Exercise: at which strain along [100] under uniaxial stress does the volume per atom of AlGa2SbAs2 (Imm2) reach 24.64 Å³, within 0.01 Å³? We answer this with calculations using PBEsol in VASP. Calculations are available only at -2.25, -1.5, -0.75 and 0 %.

At 0 %, the first calculation gives 24.74 Å³. The value so far is too high. We know that stretching a crystal usually gives it more volume. So the next setting is −1.5 %, on the side this points to. It gives 24.54 Å³. Draw a straight line through the last two results. It meets the target near −0.75 %. We run at −0.75 %, the closest setting. The result is 24.64 Å³. This value is close enough to the target of 24.64 Å³. The search stops here.

Here are the runs from this exercise, listed in the order they were made.

| strain (%) | volume per atom (Å³) |
|---|---|
| 0 | 24.74 |
| −1.5 | 24.54 |
| −0.75 | 24.64 |